**A search among crystals of four elements for a given transverse speed of sound**

Which of 12 crystals of four elements has a transverse speed of sound of 2.07 km/s, within 0.06 km/s? To find out, we calculate the transverse speed of sound of one candidate after another with SevenNet-l3i5 in SevenNet.

To guide the choice, the table below gives the known mean atomic mass of every candidate.

```json
[
  {"candidate": "ScZrVMn", "structure": "Pmmm", "mean atomic mass (u)": 60.52},
  {"candidate": "Sc2ZrSiO7", "structure": "Cm", "mean atomic mass (u)": 29.20},
  {"candidate": "CoNiPtRu3", "structure": "P4mm", "mean atomic mass (u)": 102.65},
  {"candidate": "RbLaRu2O6", "structure": "P4/mmm", "mean atomic mass (u)": 52.25},
  {"candidate": "Ti2NbP2C", "structure": "P3m1", "mean atomic mass (u)": 43.77},
  {"candidate": "Sc2CdSnO6", "structure": "P-6m2", "mean atomic mass (u)": 41.70},
  {"candidate": "HfTiPb2O6", "structure": "Amm2", "mean atomic mass (u)": 73.68},
  {"candidate": "TaNbW5Mo", "structure": "R3m", "mean atomic mass (u)": 161.13},
  {"candidate": "HfTiSn2O8", "structure": "C2/m", "mean atomic mass (u)": 49.31},
  {"candidate": "AlGa4SbP4", "structure": "Cm", "mean atomic mass (u)": 55.15},
  {"candidate": "La2SiGeO7", "structure": "Cm", "mean atomic mass (u)": 44.59},
  {"candidate": "Si5SnPbC5", "structure": "P3m1", "mean atomic mass (u)": 43.87}
]
```

Since earlier results for crystals of four elements show that a higher mean atomic mass mostly goes with a lower transverse speed of sound, the mean atomic mass serves as a guide in this search. Starting with Si5SnPbC5, we obtain a transverse speed of sound of 3.20 km/s. This is too high, so a crystal with a higher mean atomic mass is next: CoNiPtRu3, whose mean atomic mass is 102.65 u. It gives 2.38 km/s. To bring the value down, we go to a higher mean atomic mass. The candidate TaNbW5Mo, at 161.13 u, gives 2.09 km/s. It matches the target of 2.07 km/s within the tolerance, and the search stops after three runs.